Which of the crystals of space group Pm has the wanted formation energy

We search 11 crystals of space group Pm for a formation energy of 0.2043 eV/atom, within 0.0300 eV/atom, calculating one candidate at a time with revTPSS in VASP 6.6.1. The candidates and their volumes per atom, as found in earlier calculations, are these:

| candidate | volume per atom (Å³) |
|---|---|
| Si3Sn4C | 21.462 |
| SiGe5P8 | 22.803 |
| Co2Pt2SiGe3 | 14.039 |
| Pt2Ir2SiGe3 | 15.410 |
| Si3Ge4C | 18.729 |
| Al4SbAsP2 | 23.228 |
| AlIn3SbAsP2 | 27.246 |
| Mg2ZnCdS2O2 | 17.178 |
| Al2In2SbAsP2 | 25.782 |
| Al3InSbAsP2 | 24.500 |
| HfTa2NbV2C4 | 12.111 |

For crystals of space group Pm, previous calculations show a trend: the volume per atom and the formation energy mostly rise together. A larger volume per atom therefore suggests a higher formation energy.

1. First comes Pt2Ir2SiGe3, whose formation energy is -0.5461 eV/atom.
2. This is too low, so a crystal with a larger volume per atom is next: SiGe5P8, with 22.803 Å³. It gives 0.2120 eV/atom.

This result lies within the tolerance, which identifies the crystal being searched for.